**Minimum direct gap of Sb2TeSeS (R3m) as a function of biaxial strain in the (0001) plane**

The search described here concerns the biaxial strain in the (0001) plane at which the minimum direct gap of Sb2TeSeS (R3m) attains 0.596 eV, allowing a deviation of 0.005 eV. It relies on calculations with PBE+D3(BJ), run in VASP 6.6.1. Only the settings -0.75, 0, +0.75 and +1.5 % are accessible to calculation.

The first run, at 0 %, gives 0.572 eV. The result lies below the target. Since one run alone does not show which way to go, a further calculation follows at +1.5 %. It yields 0.493 eV. The last two runs, joined by a straight line, indicate the target at roughly -0.46 %. The closest setting that can be used is -0.75 %, where the result is 0.599 eV. This value lies within the tolerance, and the search concludes.

The complete set of runs is given in the table below, in chronological order.

```
strain (%)	minimum direct gap (eV)
0	0.572
1.5	0.493
-0.75	0.599
```